Searching crystals that contain gallium for one with the wanted band gap

To find which of 11 crystals that contain gallium has a band gap within 0.1 eV of 2.9 eV, I calculated the candidates in turn with LDA (VWN), using FLEUR. The atomic positions and cells were taken from a prior PBEsol relaxation. For guidance I used the known mean atomic mass of each candidate, given in this table.

\begin{tabular}{lr}
\hline
candidate & mean atomic mass (u) \\
\hline
Mg4GaSb (R-3m) & 48 \\
Sc2GaInO6 (Cm) & 37 \\
GaInO3 (R3c) & 47 \\
GaAlN2 (P-4m2) & 31 \\
GaSb (zinc blende) & 96 \\
Al2GaInN4 (P-42m) & 37 \\
GaW3N (Pm-3m) & 127 \\
GaIn2Sb2P (P3m1) & 96 \\
AlGaO3 (R32) & 29 \\
ZnGa4CdO8 (F-43m) & 42 \\
Al2GaInO6 (R3) & 33 \\
\hline
\end{tabular}

The choice was guided by earlier results on crystals that contain gallium: those with a higher mean atomic mass mostly have a smaller band gap.

The first crystal I calculated was GaSb, which gave 0.0 eV. As the last result was too low, the search moved to a lower mean atomic mass and took GaAlN2 (31 u), giving 2.9 eV. So this is the crystal I was looking for, and I stopped after two runs.